### Searching films with (010) faces that contain oxygen for a target electron affinity

This section searches 17 films with (010) faces that contain oxygen for an electron affinity of 2.394 eV, with a tolerance of 0.200 eV. Each candidate is calculated in turn with PBE using Quantum ESPRESSO.

The following table reports the mean nearest-neighbour distance of each candidate from earlier calculations.

```
candidate       crystal structure    film  mean nearest-neighbour distance (Å)
Ta2O5(010)                   Pmmn   6.6 Å                                 1.94
PbSO3(010)                 P2_1/m   5.4 Å                                 1.72
TeO2(010)              P2_12_12_1  10.2 Å                                 1.89
HfSiO4(010)                  Cmmm   6.6 Å                                 1.84
TiO2(010)                    Pnma   3.8 Å                                 1.82
MgZnO2(010)                  C2/m   6.1 Å                                 2.01
Ba2PdO3(010)                 Immm   4.1 Å                                 2.20
ZrO2(010)                  P2_1/c   7.9 Å                                 2.03
TaNbO5(010)                    Cm   9.6 Å                                 1.88
TiGeO4(010)                  Cmmm   9.8 Å                                 1.90
Li2TaNbO6(010)               Amm2  10.0 Å                                 1.90
MgZn3O4(010)                 Amm2  11.9 Å                                 1.93
Ti2N2O(010)                    Cc  10.3 Å                                 1.88
SiO2(010)                      Cc   8.8 Å                                 1.58
Y2ScNbO7(010)                  Cm   4.8 Å                                 1.95
Ba2LaNbO6(010)               C2/m  12.3 Å                                 2.18
LaTaO4(010)                Cmc2_1   7.5 Å                                 2.03
```

For films with (010) faces that contain oxygen, earlier results indicate that the mean nearest-neighbour distance and the electron affinity mostly move in opposite directions: a larger mean nearest-neighbour distance tends to accompany a smaller value of electron affinity. The choice of candidates follows this.

1. Starting with MgZnO2(010), the electron affinity is found to be 3.927 eV.
2. Because the result is too high, Ba2LaNbO6(010) is calculated next. Its mean nearest-neighbour distance of 2.18 Å is larger, and it yields 2.462 eV.

The crystal therefore meets the requirement, and no further candidate is examined.